A target maximum zone-centre phonon frequency without LO shift among crystals that contain oxygen

We search among 10 crystals that contain oxygen for one with a maximum zone-centre phonon frequency without LO shift of 551 cm⁻¹ within 20 cm⁻¹, computing one candidate at a time with SevenNet-l3i5 in SevenNet 0.13.0. The table below lists the mean nearest-neighbour distance of each candidate from earlier calculations.

```
candidate    structure  mean nearest-neighbour distance (Å)
Zr2Hf2TiO10       R-3m                               2.1532
Ce3ZrO8           C2/m                               2.2865
Ba2TiRuO6       P4/mmm                               2.1820
Ru3WO8            Immm                               1.9469
NaAlSiO4          P6_3                               1.7634
K2NbBiO6         Fm-3m                               2.2062
WSnO5             I4mm                               1.8861
Bi2SeCl2O        P-4m2                               2.8584
ZnCd3Sn2O8          Pm                               2.1300
SnPbSO2           Amm2                               2.3266
```

Among crystals that contain oxygen, a larger mean nearest-neighbour distance has mostly gone together with a lower maximum zone-centre phonon frequency without LO shift in earlier results, and the search makes use of this.

For Ru3WO8, the first candidate, we obtain a maximum zone-centre phonon frequency without LO shift of 733 cm⁻¹. The result lies above the target. We move to a larger mean nearest-neighbour distance and choose Zr2Hf2TiO10 (2.1532 Å), which yields 642 cm⁻¹. A straight line through the last two results puts the target at a mean nearest-neighbour distance of about 2.3595 Å. Among the remaining candidates SnPbSO2 comes nearest (2.3266 Å), and it gives 542 cm⁻¹. The result lies within the tolerance. We take this crystal as the answer and end the search.